# Finding the share of Cd replaced by Zn at which CdO (rock salt) reaches the wanted density

The question was what share of Cd replaced by Zn brings the density of CdO (rock salt) to 8.04 g/cm³, give or take 0.07 g/cm³. I searched for the answer with PBEsol in the unnamed code. Any run I do has to be at one of 0, 25, 50, 75 and 100 %, as no other settings are possible.

Starting at 0 %, I got a value of 8.27 g/cm³. The value from my first run was too high, and that run had used the last setting available in that direction. That left one side only, so I tried 50 % and got 7.58 g/cm³. The last two runs, joined by a straight line, point to about 17 %. I went with 25 %, the closest I could do, which gave 7.92 g/cm³. I ended without a setting that works. 0 % and 25 % are adjacent settings whose results bracket 8.04 g/cm³, yet both miss the tolerance. 25 % comes closest at 7.92 g/cm³, and interpolating linearly puts the target near 16 %.